At which shear strain between [010] and [001] does the minimum direct gap of AlGa5As4P2 (Pmm2) reach 1.75 eV, within 0.01 eV? Calculations with HSE06@PBE in GPAW 26.7.0 answer this. A relaxation with r2SCAN precedes these calculations and supplies the structures. The available runs use 0, +1.8, +3.6 and +5.4 %, and nothing lies in between.

The first run, at 0 %, gives 1.92 eV.

The search starts at the end of the available range, but the value there is too high. As a result, every remaining candidate lies on one side, and +1.8 % comes next. It yields 1.85 eV.

A linear estimate from the last two runs puts the target near +4.4 %. We run the nearest available setting, +3.6 %, and obtain 1.75 eV.

The result falls within the tolerance, which completes the search.

We now gather the runs described so far into one table, keeping the order in which they are carried out.

| strain (%) | minimum direct gap (eV) |
|---|---|
| 0 | 1.92 |
| 1.8 | 1.85 |
| 3.6 | 1.75 |